TiRu (CsCl type): the pressure that gives a chosen volume per atom

This section asks which pressure gives TiRu (CsCl type) a volume per atom of 13.76 Å³, within 0.02 Å³, and answers it with LDA calculations in Quantum ESPRESSO 7.5. Calculations can be done at 0, 1.5, 3, 4.5 and 6 GPa and at no other setting.

At 0 GPa, the first run gives 13.79 Å³.

It is known that pressure lowers the volume per atom. With the current value too high, the search continues at 1.5 GPa, which yields 13.71 Å³. Both 0 GPa and 1.5 GPa miss 13.76 Å³, although the target lies between their results and no setting exists between them. The best available choice is 0 GPa, which gives 13.79 Å³. A linear estimate puts the crossing near 0.6 GPa.